The aim is to find which of 9 crystals of space group Fm-3m has a formation energy of -1.7444 eV/atom, within 0.0900 eV/atom. The formation energy is calculated for one candidate at a time with PBE in VASP 6.6.1.

Earlier calculations give the mean nearest-neighbour distance for every candidate, as shown in the following table.

```
candidate  mean nearest-neighbour distance (Å)
Fe3Pb                                     2.66
K2AgSbCl6                                 2.88
Ni7Cu                                     2.50
HfRuPb2O6                                 2.17
Sr2ZnReO6                                 2.13
Cs2AuPdF6                                 2.36
AlAg3                                     2.82
CoCu3                                     2.48
BaSrTi2O6                                 2.16
```

The choice is guided by earlier results for crystals of space group Fm-3m: a higher formation energy is mostly found where the mean nearest-neighbour distance is larger.

The search starts with Ni7Cu, which gives 0.0146 eV/atom. Since the value is above the target, a crystal with a smaller mean nearest-neighbour distance is chosen next. This is Sr2ZnReO6 (2.13 Å), which gives -2.1287 eV/atom. On a linear estimate, the target corresponds to a mean nearest-neighbour distance of about 2.20 Å. Among the candidates not yet tried, HfRuPb2O6 is closest with 2.17 Å. Its result is -1.7829 eV/atom. This crystal meets the target, which ends the search.